Target: a bulk modulus of 272.5 GPa, within 8.0 GPa, among 12 crystals that contain nitrogen. Each candidate is calculated in turn with r2SCAN+rVV10 in VASP.

Values of formation energy from earlier calculations are given for each candidate in the table below.

| candidate | structure | formation energy (eV/atom) |
|---|---|---|
| GaB5N6 | P-62m | -1.1066 |
| HfN | rock salt | -2.0702 |
| Sc5GaN6 | P-62m | -1.8375 |
| ZrN | rock salt | -2.0718 |
| B2PN | P-6m2 | 0.0674 |
| InN | wurtzite | -0.1792 |
| TiN | rock salt | -2.0611 |
| ScGaN2 | R-3m | -1.2592 |
| InN | zinc blende | -0.1661 |
| H4BrN | P-43m | -0.6602 |
| Ga5BN6 | P-62m | -0.3920 |
| BN | P-6m2 | -1.4520 |

The choice was guided by earlier results for crystals that contain nitrogen: where the formation energy is higher, the bulk modulus is mostly lower.

First candidate: InN (wurtzite). Result: 142.4 GPa.

The value lies below the target. A lower formation energy is therefore sought, and ScGaN2, at -1.2592 eV/atom, gives 228.5 GPa.

From a straight line through the two latest results, a formation energy of about -1.8111 eV/atom is expected to meet the target. Sc5GaN6, with -1.8375 eV/atom, is nearest among the remaining ones. Result: 176.5 GPa.

The result for Sc5GaN6 moved away from the target, against the rule of thumb. So the formation energy is not all that counts. The search continues. To bring the result up, ZrN is calculated next, with a lower formation energy of -2.0718 eV/atom. It gives 269.0 GPa.

This crystal is the one sought, and the search ends.